For SrO (rock salt), the share of Sr replaced by Mg is sought at which the density equals 4.7 g/cm³, with a tolerance of 0.1 g/cm³. The values are obtained from calculations with SevenNet-l3i5+D3(BJ) in SevenNet. Calculations can be performed only at the following settings: 0, 25, 50 and 75 %.

The first run, at 50 %, gives 4.3 g/cm³. As the value is too low and the direction of change is not yet known, a second run at 75 % is performed, with a result of 3.9 g/cm³. Drawing a straight line through the two most recent runs gives an estimate of about 25 %. Of the available settings, 25 % lies nearest, and the run there gives 4.7 g/cm³. With this result the target of 4.7 g/cm³ is met within the tolerance, and the search is complete.